# Finding the biaxial strain in the (001) plane that gives TiO2 (Fd-3m) the wanted volume per atom

The target is a volume per atom of 24.977 Å³ for TiO2 (Fd-3m), within 0.010 Å³. I varied the biaxial strain in the (001) plane and calculated each setting with PBE in CP2K 2026.2. The settings available to me are 0, +0.75, +1.5 and +2.25 %, and nothing in between.

Starting at +0.75 %, I got 24.882 Å³.

The current value is too low. The relevant fact here is that stretching a crystal usually gives it more volume. Following it, the next setting is +1.5 %. That run gives 24.950 Å³.

That step went the right way but not far enough. So I went further, to +2.25 %. It gives 25.011 Å³.

I ran out of settings to try. The target of 24.977 Å³ is bracketed by +1.5 % and +2.25 %, which sit next to each other. Neither result is close enough. The best available is +1.5 %, at 24.950 Å³. Drawing a straight line between the two results, the target would fall at about +1.83 %.